### Screening crystals of three elements for a target mean nearest-neighbour distance

The question is which of 11 crystals of three elements has a mean nearest-neighbour distance of 2.0516 Å, within 0.0300 Å. The mean nearest-neighbour distance is calculated for one candidate at a time with SevenNet-0 in SevenNet.

The known values of mean atomic mass for all candidates are given in the following table.

```
candidate  structure  mean atomic mass (u)
W3MoSi8         C2/m                    73
Rb3PBr6        Fm-3m                    77
LuNbO4          Cmmm                    55
Al2WMo3         P2/m                    88
HfWC            P3m1                   125
SrCu2O3         Cmmm                    44
Nd2CuS4       I4/mmm                    69
VMo2N3         P-3m1                    47
YGa3O6            R3                    39
Zr2NbN3        P-3m1                    53
VCrNi8          P4/m                    57
```

Since earlier results for crystals of three elements show that a larger mean nearest-neighbour distance is mostly found together with a higher mean atomic mass, the candidates were chosen accordingly.

For Zr2NbN3, taken as the first candidate, 2.2691 Å is obtained. Too high a value is obtained, so the search moves to a lower mean atomic mass. YGa3O6, at 39 u, gives 1.9850 Å. From a straight line through the two most recent results, a mean atomic mass of about 42 u is expected to meet the target. SrCu2O3, with 44 u, is nearest among those left and yields 2.0348 Å. With the target of 2.0516 Å matched within tolerance, the search ends at this crystal after three runs.